The goal is a maximum zone-centre phonon frequency without LO shift of 174.71 cm⁻¹, within 20.00 cm⁻¹, found among 12 crystals of two elements. The maximum zone-centre phonon frequency without LO shift of each candidate is calculated in turn with SevenNet-l3i5 in SevenNet.

The table below gives the mean atomic mass of each candidate, which is known beforehand.

| candidate | structure | mean atomic mass (u) |
|---|---|---|
| NbMo | CsCl type | 94.43 |
| SrSn3 | Cu3Au type | 110.94 |
| AgMo | WC type | 101.91 |
| CrH2 | fluorite | 18.00 |
| Co5B2 | C2/c | 45.18 |
| Nb2S5 | I4/mmm | 49.44 |
| ScN | P6_3/mmc | 29.48 |
| InNi3 | I4/mmm | 72.72 |
| PbO2 | rutile | 79.73 |
| Zr3As4 | I-43d | 81.91 |
| In2O3 | R-3c | 55.53 |
| Ta2As3 | C2/m | 117.33 |

The choice is guided by earlier results for crystals of two elements. There, crystals with a higher mean atomic mass mostly had a lower maximum zone-centre phonon frequency without LO shift.

1. First up is Zr3As4, with a maximum zone-centre phonon frequency without LO shift of 227.68 cm⁻¹.
2. The result is too high. We move to NbMo, whose mean atomic mass is higher at 94.43 u, and get 169.59 cm⁻¹.

This crystal meets the target, and we stop.